One at a time, 12 crystals of space group Cmmm are calculated with revPBE in Quantum ESPRESSO 7.5 until one gives a density of states near the Fermi level of 1.803 states/eV per atom within 0.050 states/eV per atom. Prior to these calculations, the geometries were relaxed using PBEsol. The mean atomic mass of each candidate is already known and listed below.

| candidate | mean atomic mass (u) |
|---|---|
| PdPt3 | 172.9 |
| CuPt3 | 162.2 |
| FeNi2Pt | 92.1 |
| LaGaInPd | 107.5 |
| Ni2PdPt | 104.7 |
| HfTi2Si3 | 59.7 |
| NbWO4 | 56.8 |
| Pt3Rh | 172.0 |
| LaGaInNi | 95.5 |
| HfNb2Si3 | 74.8 |
| AuPt3 | 195.6 |
| SrMn2O3 | 40.9 |

Earlier results for crystals of space group Cmmm indicate that those with a higher mean atomic mass mostly have a higher density of states near the Fermi level, which is used to guide the search.

First in line is FeNi2Pt, with a density of states near the Fermi level of 1.001 states/eV per atom.

A higher mean atomic mass is needed, and PdPt3 (172.9 u) is calculated next, returning 1.801 states/eV per atom.

Since this agrees with the target of 1.803 states/eV per atom, the search ends with this crystal.